Search over biaxial strain in the (001) plane for a target band gap in In2TeS (Ima2)

This search looks for the biaxial strain in the (001) plane that brings the band gap of In2TeS (Ima2) to 0.460 eV within 0.010 eV. All runs use HSE06 in VASP. The crystal structures had been relaxed with r2SCAN before these calculations. Runs are possible at -1.2, 0, +1.2 and +2.4 % only, so the answer has to be one of these settings.

The search begins at +2.4 %, with a result of 0.577 eV. A value above the target came from the very first run, which used an extreme setting. Only the settings on the opposite side are left, and +1.2 % is tried next, giving 0.463 eV. Here the target of 0.460 eV is met within the tolerance, after two runs in total.